### A target longitudinal speed of sound among crystals of space group R3m

Which of 9 crystals of space group R3m has a longitudinal speed of sound of 3.4 km/s, within 0.1 km/s? Candidates are calculated one at a time with PET-OMat-S using UPET 0.3.1. Previously calculated values of the mean nearest-neighbour distance are shown below. Each row is one candidate.

```
candidate,mean nearest-neighbour distance (Å)
GaMo2C,2.280
Ga3B2P5,2.145
CdPb4Te4Se,3.163
Ge3Sn2Pb2C,2.546
Ga7As5P2,2.442
YSc2Al2N5,2.189
TaNbSiC,2.326
Al4Ga3As2N5,2.065
MgCdCu2O4,2.003
```

Candidates are chosen with one trend in mind. In earlier results for crystals of space group R3m, those with a larger mean nearest-neighbour distance mostly show a lower longitudinal speed of sound.

Candidate one is TaNbSiC. Its calculated longitudinal speed of sound is 5.1 km/s. This is too high. So a crystal with a larger mean nearest-neighbour distance is next: Ge3Sn2Pb2C, with 2.546 Å. It gives 3.4 km/s. This crystal meets the target. No further candidates were checked.